## A search among films with (110) faces for a given electron affinity

Target: an electron affinity of 3.14 eV, within 0.04 eV. Candidates: 10 films with (110) faces. Method: PBEsol in Quantum ESPRESSO, one candidate per run. The table lists the band gap of each candidate, taken from earlier calculations.

```
candidate,crystal structure,film,band gap (eV)
ZnSe(110),zinc blende,12.0 Å,1.701
Sc3Al2N5(110),C2/m,11.6 Å,0.661
CsKF2(110),P4/mmm,11.4 Å,4.532
YScInN3(110),I4mm,4.7 Å,0.609
TlCuSe2(110),I-42d,4.1 Å,0.246
LaTaN2O(110),Fmmm,8.4 Å,1.129
Cs2Ga2Br3Cl3(110),Fmm2,7.5 Å,2.570
LiAgTe(110),half-Heusler,6.9 Å,0.696
ZnTe(110),zinc blende,12.8 Å,1.657
SrGeF6(110),Fm-3m,8.9 Å,4.551
```

For films with (110) faces, band gap and electron affinity mostly move in opposite directions in earlier results. A larger band gap therefore suggests a smaller electron affinity.

A first calculation, for LaTaN2O(110), gives 3.61 eV. Too high, so a crystal with a larger band gap is tried: ZnSe(110), at 1.701 eV, which gives 3.97 eV. The value for ZnSe(110) moved away from the target. Thus band gap is not the only factor. We go on. Since the value is too high, we try Cs2Ga2Br3Cl3(110). Its band gap of 2.570 eV is larger. The result is 3.12 eV. The tolerance is met. The search is complete after three runs.